To find a crystal among 12 crystals of space group Amm2 that contain nitrogen with a maximum zone-centre phonon frequency without LO shift of 495 cm⁻¹ (within 20 cm⁻¹), candidates were calculated one after another at the PET-OMat-S level using UPET. From earlier calculations, the volume per atom is available for all candidates. These values are listed below.

```
candidate	volume per atom (Å³)
ZrHf3N2	15.686
B4PN3	7.376
Zr2TiMoN2	14.197
HfTi3N2	13.241
SiPN3	11.025
W3Mo2N5	10.283
Ga4PN3	13.888
Ta2W3CN4	10.653
Ta2SN	14.186
Hf3MoN2	14.625
TaNb5N6	11.084
Al4PN3	12.868
```

Among crystals of space group Amm2 that contain nitrogen, a larger volume per atom has mostly gone with a lower maximum zone-centre phonon frequency without LO shift in earlier results, and the choice of candidates is guided by this.

1. For the first candidate, Zr2TiMoN2, the calculation gives 589 cm⁻¹.
2. Being too high, this led us to a candidate with a larger volume per atom, namely ZrHf3N2 (15.686 Å³), for which the calculation gives 508 cm⁻¹.

The search therefore ends with this crystal, which is the one that was sought.